**ThTc2Si2 (I4/mmm): finding the biaxial strain in the (001) plane that gives a target volume per atom**

The question addressed by these r2SCAN+SOC calculations in the unnamed code is at which biaxial strain in the (001) plane the volume per atom of ThTc2Si2 (I4/mmm) equals 17.82 Å³, within a tolerance of 0.01 Å³. Runs can be performed at -1.6, -0.8, 0, +0.8 and +1.6 %, and at no settings in between.

At -1.6 %, the first calculation gives a value of 17.63 Å³.
At this point the result is too low. It is known that stretching a crystal usually gives it more volume. This points the search toward -0.8 %, where the value is 17.69 Å³.
A straight line through the last two runs reaches the target at about +0.93 %. The nearest available setting is +0.8 %, which gives 17.82 Å³.
The result lies within the tolerance, and the search is complete after three runs.